Which share of Si replaced by Pb gives SiGeSn2 (P-4m2) a volume per atom of 34.94 Å³, within 0.30 Å³? Calculations with PET-OMat-S in UPET settle this. The workflow accepts only 0, 33.3, 66.7 and 100 % as settings, so the answer has to come from this list.

We start at 0 % and get 29.01 Å³.
We begin at the edge of the range and get a value that is too low. This leaves one direction open, so we continue with 66.7 % and obtain 32.80 Å³.
Since the last step helps but is too small, we go on to 100 % and obtain 35.00 Å³.
This lies within the tolerance, so the search stops here after three runs.
To hit 34.94 Å³ exactly, interpolation between the runs points to about 99.1 %.

The table below lists every run described above, in the order we made them.

| share replaced (%) | volume per atom (Å³) |
|---|---|
| 0 | 29.01 |
| 66.7 | 32.80 |
| 100 | 35.00 |